From 8 crystals that contain zinc, a crystal with a minimum direct gap of 3.593 eV, within 0.100 eV, was sought. Each candidate was calculated individually with HSE06 in the unnamed code.

The volume per atom of each candidate, known from earlier calculations, is listed below.

```
candidate      structure  volume per atom (Å³)
ZnS                 P3m1                19.964
Sr2ZnAsP          Cmc2_1                26.354
Zn2SeS             P-4m2                21.516
Mg2Zn3TeSe4          R3m                25.679
Ca2ZnWO6            I4/m                11.757
ZnTe         zinc blende                29.014
Zn6SeS5            P-62m                16.989
ZnHgSe2           Pna2_1                26.090
```

Candidates were selected using the trend found earlier for crystals that contain zinc: a larger volume per atom mostly came with a smaller minimum direct gap. The first candidate was Sr2ZnAsP, for which the minimum direct gap came out as 1.226 eV. The result was too low, so a crystal with a smaller volume per atom was chosen next: Zn6SeS5, with a volume per atom of 16.989 Å³. It gave 1.435 eV. As the last result was too low, the search moved to a smaller volume per atom and took Ca2ZnWO6 (11.757 Å³), giving 4.719 eV. The search ended without a match. From the results obtained and the rule that guided the search, the volume per atom of the wanted crystal was expected to lie between 11.757 Å³ and 16.989 Å³, but none of the untried candidates fell in that range. The closest result was that of Ca2ZnWO6, at 4.719 eV.